We looked for the share of Te replaced by S at which CdHg2SnTe4 (P4/mmm) has a lattice parameter a of 4.248 Å, to within 0.020 Å, using PBEsol in VASP 6.6.1. Calculations could be set up at 0, 12.5, 50, 75 and 100 % and at no other settings.

We started at 100 %, which gave 3.895 Å. After the first run at the end of the range gave too low a value, the only settings left were on one side of it. We ran 50 % next. The result was 4.052 Å. This moved toward the target without reaching it, so we continued to 12.5 %. The result was 4.251 Å. With that, the target was met and the search was closed.